The aim is to find, among 10 crystals of space group I4mm that contain oxygen, one with a density of states near the Fermi level of 0.41 states/eV per atom to within 0.01 states/eV per atom. Candidates are calculated one after another using PBE in CP2K 2026.2.

Values of the volume per atom, taken from earlier calculations, are shown for every candidate in the table.

```
candidate,volume per atom (Å³)
TiPbTeO2,18.32
WMoO5,17.89
GaBiTeO2,18.29
VMoO5,16.79
IrWO5,17.15
NbWO5,18.60
NbMoO5,18.55
BaSrRuO4,14.97
VWO5,16.69
RuWO5,17.22
```

For crystals of space group I4mm that contain oxygen, earlier results indicate that the density of states near the Fermi level is mostly lower where the volume per atom is larger. This trend guides the choice.

The search starts with NbWO5, whose density of states near the Fermi level is found to be 0.28 states/eV per atom. A smaller volume per atom is needed after this low result, and RuWO5, at 17.22 Å³, is calculated next, giving 0.52 states/eV per atom. From a straight line through the two latest points, a volume per atom of about 17.85 Å³ is expected to meet the target. Next comes WMoO5, whose volume per atom of 17.89 Å³ is the closest available, with a result of 0.40 states/eV per atom. The result matches the target of 0.41 states/eV per atom within the tolerance, so this is the crystal that was looked for.